### Finding the pressure at which CdTe (wurtzite) reaches a given elastic constant C12

At which pressure does the elastic constant C12 of CdTe (wurtzite) come to 50 GPa, to within 1 GPa? We answer this question with PBEsol calculations in VASP 6.6.1. The search is restricted to the settings at which runs can be performed, namely 0, 1.5, 3 and 4.5 GPa.

We begin at 1.5 GPa, which yields 42 GPa. This value is too low. One run alone cannot show which way to go, so we next calculate at 0 GPa, with the result 35 GPa. A linear estimate from the last two results places the target near 3.2 GPa. We therefore run at 3 GPa, the nearest setting available, and obtain 50 GPa. This lies within the tolerance of the target, and the search ends here after three runs.